We search for the pressure that gives Cs2CdS2O6 (R-3m) a volume per atom of 17.048 Å³ within 0.100 Å³. The volume per atom is calculated with PBEsol in VASP 6.6.1. Only the settings 0, 1.5, 3 and 6 GPa are available for calculation.

The search starts at 0 GPa, which gives 17.405 Å³.

The search has so far given a value that is too high. We used the fact that pressure lowers the volume per atom to choose the next setting. That setting is 1.5 GPa. The result is 16.720 Å³.

The settings 0 GPa and 1.5 GPa are neighbours among those available. The target of 17.048 Å³ lies between their results. Neither result is within the tolerance. The closer one comes from 1.5 GPa, with 16.720 Å³. A straight line between the two results reaches the target at about 0.8 GPa.